Here we search for the pressure that brings the lattice parameter a of Ba2ZrTiO6 (Fm-3m) to 8.23 Å, to within 0.02 Å. Each trial is a calculation with PBE in CP2K 2026.2. Only 0, 5, 10 and 20 GPa are available as settings for the runs, and any answer must be chosen from among them.

To get started, we calculate at 10 GPa and obtain 8.13 Å. Because the current value is too low, we need to push it the other way. Here a basic physical fact helps: pressure usually shortens the lattice parameters. Following it, we choose 5 GPa and obtain 8.20 Å.

We moved the right way, but the target has not been reached yet. The next run, further on at 0 GPa, gives 8.28 Å. Since 0 GPa and 5 GPa are neighbours and the target 8.23 Å lies between their results, there is nothing left to try, and neither result is close enough. The best we can offer is 5 GPa, with 8.20 Å. A straight line through the two results reaches the target at roughly 3.1 GPa.

All the runs from this walk-through are gathered in the next table, listed from first to last.

```
pressure (GPa)  a (Å)
10               8.13
5                8.20
0                8.28
```